The target is a band gap of 1.3 eV, with a tolerance of 0.1 eV, and the candidates are 8 sheets that contain hafnium. Their band gap is calculated individually with PW91 in GPAW. The following table lists the candidates together with their mean nearest-neighbour distance, taken from earlier calculations.

| candidate | mean nearest-neighbour distance (Å) |
|---|---|
| ZrHf2Se3S3 | 2.597 |
| HfBiCl | 2.794 |
| ZrHf2Se6 | 2.688 |
| HfTeSe | 2.770 |
| HfTe2 | 2.896 |
| ZrHf2S6 | 2.557 |
| HfS2 | 2.556 |
| HfSnSe3S | 2.628 |

For sheets that contain hafnium, previous calculations indicate that the band gap is mostly smaller where the mean nearest-neighbour distance is larger. The candidates are selected on this basis.

1. The first calculation, for HfSnSe3S, yields a band gap of 0.0 eV.
2. This is too low, so a crystal with a smaller mean nearest-neighbour distance is taken next: HfS2, with a mean nearest-neighbour distance of 2.556 Å. It gives 1.3 eV.

With 1.3 eV, HfS2 satisfies the target, and the search is complete after two runs.